Which biaxial strain in the (001) plane brings the density of TiCoF6 (Fm-3m) to 3.157 g/cm³? We accept anything within 0.010 g/cm³. To find out, we run MACE-MPA-0 in MACE 0.3.16. There are runs at -4.5, -3, -1.5 and 0 %. Those are the only settings we can use.

First try: 0 %. That gives 3.008 g/cm³.

Right now we are too low. From physics, stretching a crystal usually lowers its density. So the next run should use -1.5 %. That run gives 3.079 g/cm³.

The last two runs define a straight line. That line reaches the target around -3.1 %. So we go to -3 %, which gives 3.151 g/cm³.

That result falls inside the tolerance. The search ends here, with three runs in total.